**Finding the strain along [010] under uniaxial stress at which HfS3 (P2_1/m) reaches the wanted band gap**

The task is to find the strain along [010] under uniaxial stress giving HfS3 (P2_1/m) a band gap of 2.87 eV, to within 0.01 eV. Runs are done with SCAN0 in VASP 6.6.1. The crystal structures were relaxed beforehand with HSE06+D3. At present, runs can be done only at -0.5, 0, +0.5 and +1 %.

The first result, at 0 %, is 2.84 eV.

The value is too low. With one run the direction is unknown, so we try +0.5 %, which gives 2.87 eV. The result meets the target of 2.87 eV within tolerance, and the search is complete.